Setting the net spin moment per atom of HoN (rock salt) through the share of Ho replaced by Y

At which share of Ho replaced by Y does the net spin moment per atom of HoN (rock salt) reach 0.52 μB, within 0.07 μB? We answer this with PBE calculations in FLEUR. All structures had first been relaxed using PBEsol. The choice of setting is limited to 0, 25, 50 and 75 %.

We start at 25 %. The result is 1.50 μB. Too high. A second run at 75 % is needed to see the trend. It gives 0.51 μB. This value is within the tolerance of the target. The search took two runs in total. By interpolation, a value of exactly 0.52 μB corresponds to about 74.5 %.